### Searching among crystals of space group P4/nmm for a wanted basal-plane product of resistivity and mean free path

Which of 8 crystals of space group P4/nmm has a basal-plane product of resistivity and mean free path of 12.7 ×10⁻¹⁶ Ω m², within 0.3 ×10⁻¹⁶ Ω m²? To find out, I calculated the basal-plane product of resistivity and mean free path for one candidate at a time. I used PBEsol in the unnamed plane-wave code.

For each candidate, the volume per atom is already known from earlier work. The table shows these values.

| candidate | volume per atom (Å³) |
|---|---|
| AlAg | 16.246 |
| ScTiSi | 17.601 |
| PdRu | 13.952 |
| AgPd | 15.509 |
| WSiAs | 15.194 |
| PtRu | 14.168 |
| NiRu | 11.959 |
| TiWN | 11.707 |

The choice of candidate follows earlier results. For crystals of space group P4/nmm, the volume per atom and the basal-plane product of resistivity and mean free path mostly rise together.

I started with AgPd. The calculation gives 8.2 ×10⁻¹⁶ Ω m². This is too low. The next choice is ScTiSi, which has a larger volume per atom of 17.601 Å³. Its result is 12.7 ×10⁻¹⁶ Ω m². The result lies within the tolerance. This crystal is the answer, found after two runs.